## Target transverse strain of ScN (rock salt): scan over strain along [111] under uniaxial stress

This search looked for the strain along [111] under uniaxial stress at which ScN (rock salt) had a transverse strain of 0.318 %, within 0.030 %. All runs used MACE-MPA-0 in MACE. Runs were limited to -2, -1, +1 and +2 %, and the answer was sought among these settings only.

The first run, at +1 %, gave -0.136 %. Because a crystal that is stretched in one direction usually shrinks across it, a value that was too low pointed towards -2 %. The run at -2 % gave 0.327 %. This met the requirement, and no further runs were made.